Targeting a prescribed density of La2Ti2O7 (Cmc2_1) via the strain along [010] under uniaxial stress

At which strain along [010] under uniaxial stress does La2Ti2O7 (Cmc2_1) attain a density of 5.79 g/cm³ (tolerance 0.01 g/cm³)? This is addressed with PET-OMat-S+D3(BJ) calculations performed in UPET. Calculations are available only at the following settings: -3.6, -2.4, -1.2 and 0 %.

At −1.2 %, the initial calculation yields 5.84 g/cm³. The result so far is too high. Given that stretching a crystal usually lowers its density, 0 % is chosen next and yields 5.79 g/cm³. This agrees with the target within the tolerance. The search ends after two runs.